The aim here is to find the pressure for which TiSi2 (Fddd) has a lattice parameter a of 4.738 Å, within 0.002 Å, using r2SCAN calculations in VASP 6.6.1. Runs are limited to 0, 1.5, 3 and 4.5 GPa, and no intermediate settings are available.

A first calculation is made at 0 GPa and gives 4.784 Å. Physically, pressure usually shortens the lattice parameters. As the value so far is too high, the next run was made with 1.5 GPa, which yields 4.767 Å. The last two results define a straight line that meets the target at about 4.1 GPa. At 4.5 GPa, the nearest setting available, the value is 4.737 Å. With this, the target of 4.738 Å is met within the tolerance, and the search stops here.